The target was a minimum direct gap of 2.648 eV for SiGeO4 (Cmmm), with a tolerance of 0.010 eV, and the setting to find was the strain along [100] under uniaxial stress. All runs used LDA in FLEUR. The crystal structures had been relaxed with PBE before these calculations. Runs were possible at -2.4, -1.2, 0, +1.2 and +2.4 % and at no other settings.

Starting at 0 %, I got 2.626 eV. The value was below the target, but a single run gave no direction, so I tried -1.2 % as well. That gave 2.681 eV. The target of 2.648 eV could not be reached with the available settings. It sat between the results for the adjacent settings -1.2 % and 0 %, neither of which was within the tolerance. 0 % was the closer one, at 2.626 eV, and linear interpolation suggested about -0.5 %.